The band gap of crystals of three elements and the search for a target value

Task: find which of 13 crystals of three elements has a band gap of 3.5 eV within 0.1 eV, calculating the band gap with PBE+D3(BJ) in the unnamed code for one candidate at a time. Earlier calculations give the volume per atom of each candidate:

```
candidate         structure  volume per atom (Å³)
CsTa2S4               P-6m2                  21.2
Zr4HSe8               P-3m1                  21.8
AgInTe2               I-42d                  33.5
Sn5Se8S2                 Cm                  25.1
Sn5Se6S4                 P1                  24.4
LaPd3P                I-43m                  18.2
H2C2O                  P2_1                  10.5
KMgF3      cubic perovskite                  13.0
Ga8Se5S3                 Pm                  23.5
KPt4S8                P-3m1                  24.6
Sn5Se4S6                 P1                  23.8
H2C2O                   P-1                  10.4
HgC4F6                  P-1                  15.4
```

Among crystals of three elements, a larger volume per atom has mostly gone with a smaller band gap in earlier results, and the choice follows this.

For AgInTe2, tried first, the band gap comes out at 0.1 eV. The result is too low. Ga8Se5S3, with the smaller volume per atom of 23.5 Å³, follows and gives 1.1 eV. Below the target, so a smaller volume per atom is needed: HgC4F6, at 15.4 Å³, gives 3.6 eV. This matches 3.5 eV within the tolerance, so this crystal is the one looked for.